### Which strain along [0001] under uniaxial stress brings MgGeN2 (R-3m) to the wanted density

I searched for the strain along [0001] under uniaxial stress at which the density of MgGeN2 (R-3m) is 5.362 g/cm³, give or take 0.007 g/cm³, using PBE in Quantum ESPRESSO. Keep in mind that the calculations can only be done at -1.6, -0.8, 0, +0.8 and +1.6 %.

The first run, at 0 %, gave 5.330 g/cm³.

With the current value too low, and given that stretching a crystal usually lowers its density, the sensible next step was -1.6 %. It produced 5.396 g/cm³.

A linear estimate from the last two runs gives about -0.78 %. Running at -0.8 %, the nearest setting available, gave 5.362 g/cm³.

This lands close enough to the target of 5.362 g/cm³, and the search ended after three runs.

For reference, here are all of these runs in a table, in the order they were done.

| strain (%) | density (g/cm³) |
|---|---|
| 0 | 5.330 |
| -1.6 | 5.396 |
| -0.8 | 5.362 |